## The biaxial strain in the (100) plane at which PdPt3Si3Ge (Pm) reaches a target density

Calculations with PBEsol in the unnamed plane-wave code were used to find the biaxial strain in the (100) plane at which PdPt3Si3Ge (Pm) has a density of 11.279 g/cm³, within 0.030 g/cm³. Calculations are available only at 0, +1.5, +3 and +4.5 %.

A first calculation at +1.5 % yielded 11.467 g/cm³. So far the result is too high. It is known that stretching a crystal usually lowers its density. The search therefore moves to +3 %. There the value is 11.271 g/cm³. This meets the tolerance. In total, the search required two runs.